## The density across crystals that contain titanium and the choice of a candidate

In this protocol the density of 9 crystals that contain titanium is calculated one crystal after the other with PBE in CP2K until one of them reaches 6.00 g/cm³ within 0.20 g/cm³.

The following table lists the mean atomic mass of each candidate, which is already known.

```
candidate             mean atomic mass (u)
Ti3CoSi8 (Pm-3m)                      35.6
TiTaCuRu (P4mm)                       98.4
HfTiC2 (R-3m)                         62.6
TiIn (P4/mmm)                         81.3
Sr3TiSnO7 (I4mm)                      45.1
ZrTi2NbSi6Ge2 (C222)                  49.5
Hf4TiO10 (C2/m)                       61.5
Ti4AlN5 (C2/m)                        28.8
Ti2CN (P4/mmm)                        30.4
```

The choice of candidate follows a trend seen in earlier results for crystals that contain titanium: where the mean atomic mass is higher, the density is mostly higher as well. The first candidate is Ti3CoSi8, for which the density comes out as 3.57 g/cm³. Since the result lies below the target, we turn to a crystal with a higher mean atomic mass, namely Hf4TiO10 at 61.5 u. It gives 9.70 g/cm³. By a straight line through the last two results, the target lies near a mean atomic mass of 45.9 u. Sr3TiSnO7 comes closest among the rest (45.1 u) and gives 5.28 g/cm³. From the last two results on a straight line, the target lies at about 47.8 u in mean atomic mass. The run on ZrTi2NbSi6Ge2 (49.5 u) gives 5.30 g/cm³. In total, four runs were carried out, and the search ends without locating the wanted crystal. From the trend in the results and the guiding rule, its mean atomic mass ought to lie between 49.5 u and 61.5 u, but the remaining candidates all fall outside this window. The nearest value found belongs to ZrTi2NbSi6Ge2 and amounts to 5.30 g/cm³.